Going through films with (001) faces that contain oxygen to hit a chosen band gap

The question is which of 13 films with (001) faces that contain oxygen reaches a band gap of 1.87 eV, give or take 0.20 eV. Each candidate gets its own PBEsol calculation in VASP 6.6.1.

The table below collects the mean nearest-neighbour distance of the candidates, as found in earlier calculations.

\begin{tabular}{lrrr}
\hline
candidate & crystal structure & film & mean nearest-neighbour distance (Å) \\
\hline
TaNO(001) & P2\_1/c & 7.7 Å & 1.95 \\
ZrGeO4(001) & I4\_1/a & 10.5 Å & 1.84 \\
La2SO6(001) & C2/c & 11.9 Å & 1.85 \\
BaLa2ZrO6(001) & P2\_1/c & 12.0 Å & 2.15 \\
Zr2N2O(001) & – & 8 Å, O at the surface & 2.04 \\
CaMoO4(001) & I4\_1/a & 11.3 Å & 1.88 \\
ZnSi2SnO6(001) & C2/c & 7.7 Å & 1.70 \\
NaClO4(001) & Cmcm & 3.6 Å & 1.63 \\
BaCuO2(001) & Cmcm & 6.0 Å & 2.05 \\
Sr3Co2O5(001) & – & 13 Å, Co at the surface & 2.21 \\
Ta3In3Te4O8(001) & – & 8 Å, Te at the surface & 2.14 \\
Hf3TiO8(001) & Immm & 10.1 Å & 1.97 \\
Na2SO4(001) & Fddd & 12.3 Å & 1.73 \\
\hline
\end{tabular}

So to pick the next candidate, we lean on what earlier results show for films with (001) faces that contain oxygen: those with a larger mean nearest-neighbour distance mostly have a smaller band gap.

Starting with Na2SO4(001), the result is 4.88 eV. Since the result is above the target, we pick Zr2N2O(001) with its larger mean nearest-neighbour distance of 2.04 Å. That gives 1.68 eV. This crystal fits, and the search ends after two runs.